I ask at which biaxial strain in its plane the band gap of ScInTe2S (single layer) reaches 0.16 eV, within 0.01 eV, and answer it with PBEsol calculations in VASP. The available settings are limited to -1, 0, +1 and +2 %. No other settings can be run.

A first calculation at 0 % yields 0.26 eV.

That is too high, and one run does not show which way to go, so I make a second run at +1 %. It gives 0.35 eV.

From the last two runs, a straight line points to about -1.1 %. At -1 %, the nearest available setting, the result is 0.16 eV.

The result falls inside the tolerance, and I stop the search at this point.